This record follows a search through 10 crystals of three elements for a Debye temperature of 364.7 K, within 10.0 K. Each candidate is calculated in turn with PET-OMat-S, using UPET 0.3.1.

We already have the volume per atom of every candidate from earlier calculations. These values are:

| candidate | volume per atom (Å³) |
|---|---|
| AlNiCu3 (R3m) | 12.204 |
| NiPd5Te6 (P-3m1) | 21.444 |
| W3MoN4 (P-6m2) | 10.311 |
| NbVSi2 (R-3m) | 15.854 |
| Al5Ni3Cu2 (P4/mmm) | 12.465 |
| Ta2PtO6 (P4_2/mnm) | 12.513 |
| GdYP2 (R-3m) | 23.227 |
| CoCuSi4 (R-3m) | 13.658 |
| Nb3CrN4 (Imm2) | 10.447 |
| Ge2Pb5C3 (Imm2) | 24.157 |

Earlier results for crystals of three elements show that those with a larger volume per atom mostly have a lower Debye temperature. This guides the choice of the next candidate.

We start with AlNiCu3. Its Debye temperature is 380.7 K.

The value is too high, which points to a larger volume per atom. The next choice, Ta2PtO6 at 12.513 Å³, yields 371.4 K.

This crystal meets the target of 364.7 K, and the search stops after two runs.